At which biaxial strain in the (0001) plane does the volume per atom of Ag3As (P6_3cm) reach 18.244 Å³, within 0.040 Å³? Calculations with PBEsol in VASP 6.6.1 answer this. Runs can only be done at 0, +1.5, +3 and +4.5 %. Nothing in between is available.

A first run at +1.5 % gives a value of 17.970 Å³. We know that stretching a crystal usually gives it more volume. With the value so far too low, the next setting to try is +3 %. It gives 18.264 Å³. The search ends at +3 %, where the value of 18.264 Å³ meets the target of 18.244 Å³.